# Search over the pressure for a target mean nearest-neighbour distance of WMoO6 (P4/mmm)

Calculations with MACE-MPA-0 in MACE were used to establish the pressure at which WMoO6 (P4/mmm) attained a mean nearest-neighbour distance of 1.901 Å, with a tolerance of 0.002 Å. The grid of settings comprised 0, 4, 8 and 16 GPa only.

At 0 GPa, the initial calculation yielded 1.927 Å. The result was too high. It is known that pressure usually brings the atoms closer together. The search therefore moved to 8 GPa, and this run gave 1.902 Å. The value was within the tolerance, and the search was complete after two runs.